### Finding the biaxial strain in the (001) plane at which Pd2Se3S (P2_1) reaches a target volume per atom

We want a volume per atom of 21.03 Å³ for Pd2Se3S (P2_1), within 0.02 Å³. The setting to change is the biaxial strain in the (001) plane. All runs are rev-vdW-DF2 calculations in Quantum ESPRESSO 7.5. We can only run the calculation at -1, 0, +1 and +2 %. No other settings are available.

At 0 %, the first run gives 20.86 Å³. Too low. With only one point, the direction is unclear. A run at +2 % gives 20.61 Å³. We draw a straight line through the last two results. It meets the target near −1.4 %. We run at −1 %, the closest setting, and get 21.04 Å³. The result at −1 %, 21.04 Å³, lies within the tolerance. We stop after three runs.

The following table collects the runs described above. The first run made is at the top.

| strain (%) | volume per atom (Å³) |
|---|---|
| 0 | 20.86 |
| 2 | 20.61 |
| −1 | 21.04 |